The task: find the share of Hf replaced by Zr that gives Hf2S (P6_3/mmc) a density of 9.454 g/cm³, within 0.300 g/cm³. We calculate with PBEsol in VASP 6.6.1. The runs exist for 0, 37.5, 50, 87.5 and 100 %, and for no other settings.

Run one uses 0 % and yields 11.462 g/cm³. The first run used a setting at one end of the range and gave a value that is too high. Only settings on one side remain. The next run therefore uses 37.5 %, which gives 9.355 g/cm³. This lies within the tolerance of the target, so the search ends. To hit 9.454 g/cm³ exactly, the setting would be about 35.7 %, by interpolation between the runs.